### Determination of the thickness of a hydrogen-capped film with (110) faces at which Sn (diamond) attains a target band gap

The aim was to find the thickness of a hydrogen-capped film with (110) faces at which the band gap of Sn (diamond) reached 0.299 eV within 0.050 eV. This was determined from LDA calculations in the unnamed plane-wave code. The grid of settings comprised 4.7, 7.1, 9.5 and 11.8 Å only.

The initial setting was 9.5 Å, giving 0.530 eV. A second run was needed to determine the direction, because the value was too high. At 7.1 Å it gave 0.753 eV. The value had moved away from the target, so the search was reversed and continued at 11.8 Å, giving 0.330 eV. This lay close enough to the target of 0.299 eV, and the search stopped after three runs.